For GaCuSe2 (I-42d), the question is which pressure brings the minimum optical phonon frequency to 49.93 cm⁻¹ within 0.70 cm⁻¹. Calculations with PBEsol in VASP were used to find out. Because the available runs cover just 0, 2, 4 and 6 GPa, the question can only be answered to the resolution of these settings.

The first run, at 0 GPa, gives 63.86 cm⁻¹. The first run used the setting at one end of the available range, and the value it gave was too high. This meant that only the settings on one side of it were left to try, so the next run used 4 GPa, which gave 56.60 cm⁻¹. The last two runs, joined by a straight line, point to about 7.7 GPa. At 6 GPa, the closest setting to that, the value is 49.60 cm⁻¹. The result is within the tolerance of the target, so the search finished after three runs.